# A search over biaxial strain in the (001) plane for a target density of TiCu (P4/nmm)

At which biaxial strain in the (001) plane does TiCu (P4/nmm) have a density of 6.56 g/cm³, within 0.01 g/cm³? We answer this question with PBEsol calculations in VASP 6.6.1. We can only run the calculations at 0, +0.75, +1.5 and +2.25 %.

The first run, at 0 %, gives 6.69 g/cm³. So far the result is too high. We know that stretching a crystal usually lowers its density. This points to +0.75 %, which yields 6.65 g/cm³. We fit a straight line to the last two runs and find the target at roughly +2.44 %. Running at +2.25 %, the nearest available setting, gives 6.55 g/cm³. This meets the target of 6.56 g/cm³ within the tolerance, and the search finishes after three runs.